### Finding a set minimum direct gap among crystals that contain rubidium

Aim: find which of 13 crystals that contain rubidium has a minimum direct gap of 1.42 eV, within 0.30 eV. The minimum direct gap is calculated with r2SCAN in VASP 6.6.1, one candidate at a time.

The candidates, with their known mean atomic mass:

| candidate | structure | mean atomic mass (u) |
|---|---|---|
| RbSe3Cl | R3m | 71.57 |
| Rb2NaSbCl6 | Fm-3m | 52.84 |
| RbAlF4 | P4/mbm | 31.41 |
| RbSn2Sb3O12 | R-3 | 48.90 |
| Rb2NaAlF6 | Fm-3m | 33.49 |
| RbKAl2Ge2O8 | P3 | 32.27 |
| Rb2K2Br2O | I4/mmm | 60.71 |
| RbYS2 | R-3m | 59.62 |
| RbCdBr3 | P6_3/mmc | 87.52 |
| Rb2PtH6 | Fm-3m | 41.34 |
| Rb2TiF6 | P-3m1 | 36.98 |
| RbAlC2O6 | R-3 | 23.25 |
| RbYTeO | Pmm2 | 79.49 |

Among crystals that contain rubidium, a higher mean atomic mass mostly goes with a smaller minimum direct gap, according to earlier results. We use this to choose the next candidate.

The search starts with RbYS2. Result: 3.40 eV. The result is too high. Next is a crystal with a higher mean atomic mass: RbYTeO, with 79.49 u. It gives 0.53 eV. A straight line through the last two results puts the target at a mean atomic mass of about 73.33 u. Closest among those left is RbSe3Cl (71.57 u), which gives 1.28 eV. It matches 1.42 eV within the tolerance. The search ends with this crystal.